For HgSnH2O4 (Pmc2_1) we search for the biaxial strain in the (001) plane that gives a volume per atom of 11.618 Å³ within 0.020 Å³. Each run is a SevenNet-0 calculation in SevenNet. Calculations can be done at -1, 0, +1 and +2 %, and at no other setting.

A first calculation at 0 % yields 11.496 Å³.

Our last value was too low, and since stretching a crystal usually gives it more volume, we know where to look next. The run at +1 % gives 11.622 Å³.

That is close enough to 11.618 Å³ to count, so the search ends after two runs.

Interpolation between our runs puts the exact value of 11.618 Å³ at roughly +0.97 %.